The task is to find the biaxial strain in the (10-10) plane at which ZnTe (wurtzite) has a mean nearest-neighbour distance of 2.612 Å, to within 0.002 Å. Each run uses PBEsol in the unnamed plane-wave code. Runs can only be done at -2.4, -1.2, 0, +1.2 and +2.4 %. Nothing in between is available.

A first run at 0 % gives a value of 2.625 Å.

So far the result is too high. It is known that stretching a crystal usually moves its atoms apart. This points to -1.2 % as the next setting, and it gives 2.612 Å. This meets the tolerance, which ends the search after two runs.